This search looked for the strain along [010] under uniaxial stress that brought the transverse strain of Ti2W5 (C2/m) to -0.333 %, within 0.050 %, using r2SCAN calculations in VASP. The settings open to the runs were limited to -1.6, -0.8, +0.8 and +1.6 %.

At -0.8 %, the first result was 0.252 %. The value so far was too high. Since a crystal that is stretched in one direction usually shrinks across it, the next run used +1.6 %, which gave -0.478 %. From the last two runs, a linear estimate placed the target near +1.12 %. The closest setting that could be used was +0.8 %, where the value was -0.245 %. The search ended without a match. Settings +0.8 % and +1.6 % are neighbours, and their results bracketed -0.333 %, yet both fell outside the tolerance. +0.8 % came closest at -0.245 %, and linear interpolation placed the target near +1.10 %.